**Finding the strain along a shortest lattice vector under uniaxial stress that gives AlSe (single layer) a target minimum direct gap**

At which strain along a shortest lattice vector under uniaxial stress does the minimum direct gap of AlSe (single layer) come to 3.384 eV, within 0.020 eV? We answer this with calculations using HSE06@PBE in GPAW 26.7.0. The structures come from a prior relaxation with r2SCAN. The setup permits runs at -0.75, 0, +0.75 and +1.5 %. No intermediate or further settings enter the calculation.

At 0 %, the first calculation yields 3.320 eV. Too low. A single run gives no direction, so we add a run at +1.5 %, which yields 3.135 eV.

A straight line through the two latest runs points to about -0.52 %. The closest available setting, -0.75 %, returns 3.421 eV. Between the adjacent settings -0.75 % and 0 % the result passes the target of 3.384 eV, but neither value is close enough. The best available is -0.75 %, which gives 3.421 eV. A linear estimate puts the target at about -0.48 %.